**Screening crystals that contain gold for density of states near the Fermi level**

The target is a density of states near the Fermi level of 0.11 states/eV per atom, within 0.01 states/eV per atom, among 11 crystals that contain gold. Each candidate is calculated in turn with HSE06, using VASP. Structural relaxation preceded these calculations and was done with r2SCAN.

The mean atomic mass of each candidate is already known:

| candidate | structure | mean atomic mass (u) |
|---|---|---|
| CdAu2GeTe4 | I-42m | 136.17 |
| Cu5AuSn2 | Pmm2 | 94.02 |
| Au5Sn | R32 | 183.93 |
| MgAuP | P4/nmm | 84.08 |
| AuPt3 | Cmmm | 195.55 |
| Au3BiTe4 | C2/m | 163.79 |
| MnAu2Sn | Heusler | 141.90 |
| ScAuSi | P-6m2 | 90.00 |
| In2NiAgAu | P3m1 | 118.63 |
| NbAu2 | P6/mmm | 162.28 |
| CdAu2GeTe4 | Amm2 | 136.17 |

Earlier results for crystals that contain gold show that those with a higher mean atomic mass mostly have a higher density of states near the Fermi level. This guides the choice among the candidates. For MgAuP, the first candidate, the calculation gives 0.03 states/eV per atom. With the result too low, Cu5AuSn2 is chosen for its higher mean atomic mass of 94.02 u. It returns 0.21 states/eV per atom. The last two points, taken on a straight line, suggest a mean atomic mass of about 88.50 u. The best remaining match is ScAuSi, with 90.00 u, and its result is 0.18 states/eV per atom. No match was found. Judging by the results gathered and the rule used to steer the search, the expected mean atomic mass lies between 84.08 u and 90.00 u, but none of the candidates not yet tried falls within it. Of the crystals computed, ScAuSi came closest, at 0.18 states/eV per atom.